# Adjusting shear strain between [001] and [110] to obtain a given band gap for AlN (rock salt)

The question is at which shear strain between [001] and [110] the band gap of AlN (rock salt) reaches 4.555 eV, within 0.020 eV. I answer it with PBEsol calculations in VASP. My calculations are restricted to the settings 0, +1.2, +2.4 and +3.6 %, so I cannot evaluate any value in between.

Run 1 is at +1.2 %. It gives 4.429 eV. With the value below the target and only one run done, I probe at 0 %. The result is 4.544 eV. That meets the target of 4.555 eV within the tolerance, and the search ends after two runs.